### A search of crystals of space group R32 that contain oxygen for a prescribed band gap

For 12 crystals of space group R32 that contain oxygen, the band gap is not yet known. The crystal that reaches 3.94 eV, within 0.20 eV, is located by calculating the candidates successively with PBEsol in VASP. For each of the candidates, the formation energy is already known from previous calculations and is shown below.

| candidate | formation energy (eV/atom) |
|---|---|
| LaAlFe2O6 | -2.14 |
| YAuO3 | -1.60 |
| LiAgOs2O6 | -0.99 |
| LaLuIn2O6 | -2.49 |
| LaYO3 | -3.54 |
| LaSc3B4O12 | -3.13 |
| LaV2BiO6 | -2.42 |
| LaSc2AlO6 | -3.29 |
| ScBiO3 | -2.38 |
| LaTi2PbO6 | -2.91 |
| CdTiO3 | -2.28 |
| ZnGeO3 | -1.63 |

Within crystals of space group R32 that contain oxygen, earlier calculations show that a smaller band gap mostly accompanies a higher formation energy. Candidates are chosen with this in mind.

1. Starting with LaAlFe2O6, one obtains a band gap of 0.00 eV.
2. The value lies below the target. The search therefore turns to LaYO3, whose formation energy of -3.54 eV/atom is lower, and obtains 3.82 eV.

Since this result is within the tolerance, the crystal in question is the one looked for.